We want the biaxial strain in the (111) plane at which MgAu (CsCl type) has a volume per atom of 18.8 Å³, within 0.1 Å³. The calculations for this are done with PBE in VASP 6.6.1. For this question, the runs are limited to -3, -1.5, 0, +1.5 and +3 %. Other settings cannot be computed here.

Our first run is at +1.5 %. It gives 18.4 Å³. Our result is too low, so we need to move the setting. We know that stretching a crystal usually gives it more volume. That points us to +3 %, which gives 18.8 Å³. We have hit the target of 18.8 Å³ closely enough, so no more runs are needed. In total the search took two runs.